The task is to find the thickness of a film with (110) faces at which the minimum direct gap of SrCaSbI (P4/mmm) reaches 0.8 eV, within 0.1 eV. PBE+D3(BJ) calculations in Quantum ESPRESSO 7.5 provide the answer. These calculations use structures previously relaxed with PBEsol. We can run calculations only at 6.6, 9.9, 13.2 and 16.5 Å.

Starting at 9.9 Å, the result is 0.5 eV.

That lies below the target. One run cannot show which way to move, so the next run goes to 16.5 Å and gives 0.2 eV.

The direction is wrong. A run on the other side, at 6.6 Å, yields 0.8 eV.

The result lies within the tolerance, which ends the search after three runs.

For reference, the table lists each run described above in order of execution.

| thickness (Å) | minimum direct gap (eV) |
|---|---|
| 9.9 | 0.5 |
| 16.5 | 0.2 |
| 6.6 | 0.8 |